Determination of the share of Al replaced by Cu at which TiAl (P4/mmm) attains a target density of states near the Fermi level

Target: a density of states near the Fermi level of 0.898 states/eV per atom (tolerance 0.005 states/eV per atom) for TiAl (P4/mmm), adjusted through the share of Al replaced by Cu. Method: LDA, ABINIT 10.8.3. Prior to these calculations, the crystal structures were relaxed with PBEsol. Within this data set, the setting takes the values 0, 25, 50, 75 and 100 % only.

The search starts at 75 %, with a result of 1.114 states/eV per atom. Since the result exceeds the target and one run does not indicate the direction, a second calculation was made at 25 %. It yields 0.912 states/eV per atom. Moving on in the same direction to 0 % gives 0.889 states/eV per atom. The search ends without a setting within the tolerance. The target of 0.898 states/eV per atom falls between the results at 0 % and 25 %, which are neighbours. Of these, 0 % comes closest with 0.889 states/eV per atom. A linear estimate puts the target at about 10 %.